Selecting a crystal from crystals of space group I-4 by its band gap

Which of 12 crystals of space group I-4 has a band gap of 2.478 eV, within 0.100 eV? We calculate the band gap one candidate at a time with PBE in GPAW 26.7.0. The calculations start from structures that had already been relaxed with PBEsol. For each candidate, the mean atomic mass is already available, as shown in the following table.

| candidate | mean atomic mass (u) |
|---|---|
| BeSe4S | 59 |
| ZrSi4C5 | 26 |
| HfSi4GeN8 | 34 |
| LiLaTe2O8 | 44 |
| HfZn4SiO8 | 43 |
| Ga4InAsP4 | 59 |
| Al5As4P | 47 |
| ZnCu2SiTe4 | 91 |
| Al4GaAs4P | 51 |
| ZnCu2SiSe4 | 67 |
| ZrHf2TiO8 | 52 |
| CdSO4 | 35 |

Among crystals of space group I-4, a higher mean atomic mass has mostly gone with a smaller band gap in earlier results, which helped direct the search. We begin with ZnCu2SiSe4, which gives 0.687 eV. The value falls short of the target, so the next candidate has a lower mean atomic mass. This is HfZn4SiO8, with 43 u, and it gives 2.516 eV. Its value matches the target of 2.478 eV within the tolerance, so this crystal is the one the search was looking for.